At which thickness of a film with (11-20) faces does the density of states near the Fermi level of ZrHfCN (P3m1) reach 0.53 states/eV per atom, within 0.01 states/eV per atom? Calculations with PBEsol in VASP are used to answer this. Calculations are available at 4.8, 6.4, 8 and 9.6 Å and at no other settings.

We begin at 8 Å, where the calculation yields 0.50 states/eV per atom.

Too low as it stands, the result leaves open which direction to take, so a second calculation follows at 9.6 Å. It yields 0.45 states/eV per atom.

The value moved away from the target. A run at 6.4 Å, on the other side, yields 0.53 states/eV per atom.

The target of 0.53 states/eV per atom is thereby met within the tolerance, after three runs in all.

Gathered here, in the order of their execution, are all the runs described in this section.

```
thickness (Å),DOS within 0.2 eV of the Fermi level (states/eV per atom)
8,0.50
9.6,0.45
6.4,0.53
```